The question addressed here is at which biaxial strain in the (100) plane the mean nearest-neighbour distance of Ag3Pd3Sn2 (Pmm2) reaches 2.8190 Å, within 0.0020 Å, and it is answered by r2SCAN calculations in VASP 6.6.1. Calculations are available only at -2.4, -1.6, -0.8 and 0 %, so the answer can be given only in terms of these settings.

At 0 %, the initial run produces 2.8261 Å.

The present value is too high. Given that stretching a crystal usually moves its atoms apart, the appropriate step is towards -0.8 %, and the run at that setting returned 2.8177 Å. This falls within the tolerance around the target of 2.8190 Å, so the search closes after two runs.